NbN (WC type): strain along [0001] under uniaxial stress required for a given volume per atom

Calculations with PBEsol in GPAW were used to find at which strain along [0001] under uniaxial stress the volume per atom of NbN (WC type) came to 10.69 Å³, within 0.01 Å³. Only the settings -1, 0, +1 and +2 % were open to calculation.

At +1 %, the starting point, the result was 10.66 Å³. It was known that stretching a crystal usually gives it more volume. As the value was too low, +2 % was chosen next, and it gave 10.73 Å³. +1 % and +2 % were neighbouring settings, and the target of 10.69 Å³ lay between their results, but neither result was within the tolerance. The closer one came from +1 %, with 10.66 Å³. A straight line between the two results reached 10.69 Å³ at about +1.4 %.